One at a time, 10 films that contain arsenic are calculated with PBE in Quantum ESPRESSO until one gives an electron affinity of 3.658 eV within 0.040 eV. Geometry relaxation had been carried out with PBEsol before these calculations.

The table below lists the band gap of each candidate, known from earlier calculations.

| candidate | crystal structure | film | band gap (eV) |
|---|---|---|---|
| CdAs(010) | – | 8 Å, As at the surface | 0.697 |
| Na2Mg2SbAs(110) | Pmma | 9.0 Å | 0.911 |
| AlGaInAs3(100) | Imm2 | 8.2 Å | 0.955 |
| ZnSnAs2(110) | I-42d | 8.3 Å | 0.454 |
| Al5Sb3As2(100) | I-4m2 | 8.5 Å | 0.700 |
| GaAs(110) | zinc blende | 6.0 Å | 0.220 |
| Al2SbAs(11-20) | R3m | 8.4 Å | 0.847 |
| B6As(10-11) | R-3m | 9.7 Å | 0.203 |
| Mg2AsI(11-20) | R3m | 11.0 Å | 1.262 |
| AlGaAsP(11-20) | – | 8 Å, As at the surface | 1.058 |

For films that contain arsenic, earlier results show that a larger band gap mostly goes with a smaller electron affinity. This trend guides the choice of the next candidate. The calculation for B6As(10-11) comes first and returns 5.209 eV. A larger band gap is needed, and AlGaAsP(11-20) (1.058 eV) is calculated next, returning 4.145 eV. Since the value is too high, Mg2AsI(11-20) is tried next, having a larger band gap of 1.262 eV. It yields 3.664 eV. Since this agrees with the target of 3.658 eV, the search ends with this crystal.